### How biaxial strain in the (0001) plane controls the in-plane stress of GaInTeSe (R3m)

The task: find the biaxial strain in the (0001) plane at which the in-plane stress of GaInTeSe (R3m) comes to -1.332 GPa, within 0.200 GPa. The runs use PBE+D3(BJ) in GPAW. Only a limited set of settings is available. It consists of -3, -1.5, +1.5 and +3 %.

The search begins at -3 %, with a result of -2.772 GPa. Our value is too low. Because more stretching needs more tensile stress, the search moves toward +1.5 %. That run gives 1.135 GPa. Next comes a linear estimate. The last two runs point to about -1.3 %. At -1.5 %, the closest setting, the result is -1.303 GPa. It meets the tolerance. In total the search took three runs.